## Tuning the mean nearest-neighbour distance of RbCl (rock salt) by share of Rb replaced by Cs

At which share of Rb replaced by Cs does the mean nearest-neighbour distance of RbCl (rock salt) reach 3.451 Å, within 0.009 Å? Calculations with PBEsol in VASP answer this. Calculations can be run at 0, 25, 50, 75 and 100 % only.

The first run, at 75 %, gives 3.414 Å.

Too low, with no direction known from one run. A second run at 100 % yields 3.450 Å. This is within the tolerance. The search is complete after two runs.